### Which of the crystals that contain aluminium comes closest to the wanted minimum direct gap

Candidates from a set of 10 crystals that contain aluminium are calculated in turn, with r2SCAN in the unnamed code, until one has a minimum direct gap within 0.10 eV of 2.79 eV.

The table lists the formation energy of each candidate, taken from earlier calculations.

| candidate | structure | formation energy (eV/atom) |
|---|---|---|
| Ca2AlAgTe4 | I-42m | -0.998 |
| LaZrAlPbO6 | F-43m | -3.082 |
| ScAlO3 | P4/mbm | -3.346 |
| TaAlPb2O6 | Fm-3m | -2.431 |
| BaHfAl2O6 | P4/mmm | -3.131 |
| Al3Ga3Sb5As | P3m1 | -0.271 |
| CaAlNO | Pmc2_1 | -2.220 |
| ZnAlGaSe4 | I-4 | -0.880 |
| AlGa2Sb2As | C222_1 | -0.322 |
| AlGa2As3 | Imm2 | -0.513 |

The choice is guided by earlier results for crystals that contain aluminium. In these, a higher formation energy mostly accompanies a smaller minimum direct gap. Al3Ga3Sb5As is calculated first and gives a minimum direct gap of 0.40 eV. The value lies below the target. Next comes LaZrAlPbO6, which has a lower formation energy, namely -3.082 eV/atom, and gives 3.68 eV. A linear estimate places the target at a formation energy of about -2.319 eV/atom. Among those not yet calculated, CaAlNO comes closest with -2.220 eV/atom. It yields 2.80 eV. The search is complete. This crystal is the one that was looked for.